Looking for the biaxial strain in the (100) plane that gives Zr2Ti2NbN5 (Immm) a density of 6.635 g/cm³ (within 0.020 g/cm³). Using r2SCAN in GPAW 26.7.0. The available settings are -1.5, 0, +1.5 and +3 %. Nothing in between can be run.

First calculation at 0 % gives 6.773 g/cm³.

The result is too high. From physics, stretching a crystal usually lowers its density. So the search goes to +1.5 %. It gives 6.645 g/cm³. The result is within the tolerance. The search is finished after two runs.